The task is to find, among 8 crystals of space group R-3, a crystal whose minimum direct gap is 5.1 eV within 0.1 eV. Each candidate is calculated in turn with B3LYP, using VASP 6.6.1. All geometries were taken from earlier relaxations with r2SCAN.

We start from the following table, which gives the known mean atomic mass of each candidate.

```
candidate  mean atomic mass (u)
CaMgC2O6                     18
LiMnF3                       24
CaHgC2O6                     36
NaSbO3                       39
AgSbO3                       56
TlSbO3                       75
KSbO3                        42
CaZnC2O6                     23
```

Earlier results for crystals of space group R-3 show that those with a higher mean atomic mass mostly have a smaller minimum direct gap. We use this to guide the choice.

Starting with CaMgC2O6, the calculation gives 7.9 eV. To bring the value down, we move to KSbO3, whose mean atomic mass of 42 u is higher. Its result is 5.1 eV. With this result we have found the crystal sought, and the search ends.